Aim: find the pressure at which the Fermi velocity of PdTe2 (CdI2 type) reaches 6.73 ×10⁵ m/s, within 0.01 ×10⁵ m/s. Calculations with PBEsol in VASP answer this. Only the settings 0, 0.5, 1 and 2 GPa can be computed.

Run 1 is at 0 GPa. It gives 6.69 ×10⁵ m/s. Run 1 was at an end of the available range. The value was too low. The search continues on the one remaining side. Setting 1 GPa gives 6.82 ×10⁵ m/s.

A linear estimate from the last two runs gives about 0.31 GPa. The run is made at 0.5 GPa, the nearest setting. Result: 6.75 ×10⁵ m/s. The target 6.73 ×10⁵ m/s falls between two neighbouring settings, 0 GPa and 0.5 GPa. Neither result is within the tolerance. The search stops here. The nearest result comes from 0.5 GPa and is 6.75 ×10⁵ m/s. Interpolating linearly, the target would be reached at about 0.33 GPa.